Elastic constant C12 across crystals that contain lead and choice of a crystal with the wanted value

Calculations with PBEsol (unnamed code) were run on one candidate after the other to find which of 9 crystals that contain lead has an elastic constant C12 of 79.1 GPa, with a tolerance of 5.0 GPa.

From earlier calculations, the volume per atom is already known for every candidate. These values are collected below.

| candidate | structure | volume per atom (Å³) |
|---|---|---|
| Hf2SnPbO6 | P4/mmm | 13.911 |
| ZrTiPb2O6 | P4/mmm | 13.102 |
| MgCdPb2P4 | I-4 | 26.358 |
| LiPbAs | P4_2/mmc | 27.211 |
| ZrAl2PbO6 | P4/mmm | 10.132 |
| MgPb2SeS2 | P-3m1 | 23.792 |
| PdPb | NiAs type | 21.493 |
| AgPbAs | P4_2/mmc | 27.374 |
| Fe2CoPb | F-43m | 13.525 |

Among crystals that contain lead, a larger volume per atom has mostly gone with a lower elastic constant C12 in earlier results, and the choice of candidates follows this trend.

First in line is ZrAl2PbO6, yielding 149.9 GPa. As the value is above the target, PdPb is chosen next for its larger volume per atom of 21.493 Å³, and it gives 90.7 GPa. The linear estimate based on the last two results is a volume per atom of about 23.719 Å³. Of the candidates not yet calculated, MgPb2SeS2 (23.792 Å³) lies nearest and yields 41.5 GPa. No crystal meeting the criterion was found. Taken together, the computed results and the search rule place the required volume per atom between 21.493 Å³ and 23.792 Å³, and none of the candidates not yet computed lies in this window. The nearest value obtained was 90.7 GPa, for PdPb.